Here, PBEsol calculations in VASP 6.6.1 locate the pressure that gives Y2CuO4 (I4/mmm) a lattice parameter a of 3.7910 Å to within 0.0020 Å. Only the settings 0, 2, 4, 6 and 8 GPa are available for this search.

The first run, at 0 GPa, gives 3.8254 Å.

The value so far is too high. Since pressure usually shortens the lattice parameters, the search moves to 4 GPa, which gives 3.8014 Å.

A straight line through the two latest results meets the target near 5.7 GPa. The closest available setting is 6 GPa, which gives 3.7903 Å.

This result is close enough to 3.7910 Å, and the search ends after three runs.